### Search among crystals of four elements for a target elastic constant C11

Sought: a crystal among 14 crystals of four elements whose elastic constant C11 is 124.62 GPa, within 9.00 GPa. The elastic constant C11 is obtained with PBE in VASP 6.6.1, for one candidate at a time. Listed below, for each candidate, is the volume per atom as obtained in earlier calculations.

| candidate | structure | volume per atom (Å³) |
|---|---|---|
| K2NaYF6 | Fm-3m | 17.535 |
| Ga3B2SbAs4 | R3m | 20.814 |
| Ga3AsPN | P3m1 | 18.668 |
| LiMnAsO4 | I-4 | 14.080 |
| GaCuPCl | R3m | 21.003 |
| ScAgPBr | R3m | 24.291 |
| ZrPtRuSi2 | I-4m2 | 15.792 |
| Sr2ZrHfO6 | P4/mmm | 14.364 |
| MgCd2SeS2 | P3m1 | 26.286 |
| BaSn2PbO6 | P4/mmm | 14.372 |
| Hg4Te2SeS | P3m1 | 32.799 |
| YAlIn2N4 | P3m1 | 15.262 |
| MgZn2Te2Se | P3m1 | 28.946 |
| MgGeSeS | R3m | 20.802 |

Earlier results for crystals of four elements show that those with a larger volume per atom mostly have a lower elastic constant C11. This was used to guide the choice of candidates.

First, GaCuPCl is calculated, giving an elastic constant C11 of 110.01 GPa. The last value lies below the target. Moving to a smaller volume per atom, Ga3B2SbAs4 (20.814 Å³) is calculated, and 129.88 GPa is obtained. The target 124.62 GPa is thereby met, so this crystal was taken as the one looked for.